A crystal of specified effective electron mass from crystals that contain magnesium

Which of 8 crystals that contain magnesium has an effective electron mass of 0.33 mₑ, within 0.01 mₑ? The effective electron mass is calculated with PBE in FLEUR MaX-R8.1, one candidate at a time. The crystal structures were relaxed beforehand with PBEsol.

Earlier calculations give the following values of band gap for the candidates:

```
candidate         structure  band gap (eV)
Mg2GeO4              spinel            3.3
KMgF3      cubic perovskite            7.3
CsMgCl3                R-3m            5.1
MgZnSe2                P3m1            1.7
Mg3BiH3               Pm-3m            1.1
MgSnAs2               I-42d            0.5
Mg3NCl3               Pm-3m            2.5
MgZnO2               P4/mmm            1.7
```

For crystals that contain magnesium, earlier results link a larger band gap mostly to a larger effective electron mass. The search uses this to choose candidates. The search starts with Mg3BiH3, whose effective electron mass comes out as 0.20 mₑ. This is too low, so a crystal with a larger band gap comes next: Mg2GeO4, with 3.3 eV. It gives 0.33 mₑ. With the result inside the tolerance of the target, this crystal is the one sought. The search took two runs.